We look for a crystal among 16 crystals of two elements whose density is 7.360 g/cm³, to within 0.400 g/cm³. Candidates are calculated one by one with revTPSS in VASP. For all candidates the mean atomic mass is already known. It is listed here.

```
candidate   structure  mean atomic mass (u)
WSe3              P-1                   105
TiAl3      Cu3Au type                    32
IrO2           rutile                    75
InSb         wurtzite                   118
Ti3Pd2         I4/mmm                    71
TaMo        CsCl type                   138
TaRu           P4/mmm                   141
OsP2             Pnnm                    84
NaBi3      Cu3Au type                   162
NbSi2          I4/mmm                    50
Ca3Ga           Fm-3m                    47
LaN         rock salt                    76
TaAl2        fluorite                    78
NiO              R-3m                    37
TaAs          WC type                   128
SnS2            Fd-3m                    61
```

For crystals of two elements, earlier results suggest that a higher mean atomic mass usually comes with a higher density, and the search follows this.

1. We start with TiAl3. Its density is 3.470 g/cm³.
2. Since the value falls short of the target, IrO2 was taken next because of its higher mean atomic mass of 75 u. The result is 11.475 g/cm³.
3. Drawing a straight line through the last two results, we expect the target near a mean atomic mass of 53 u. NbSi2, with 50 u, is the nearest remaining candidate and gives 5.678 g/cm³.
4. A linear estimate from the last two results points to a mean atomic mass of about 57 u. The closest candidate left is SnS2, at 61 u. It gives 4.312 g/cm³.
5. Contrary to the rule of thumb, SnS2 takes us further from the target. The mean atomic mass clearly does not decide everything, and we carry on. Since the value falls short of the target, Ti3Pd2 was taken next because of its higher mean atomic mass of 71 u. The result is 7.569 g/cm³.

So this is the crystal that was looked for, and no further candidates need to be checked.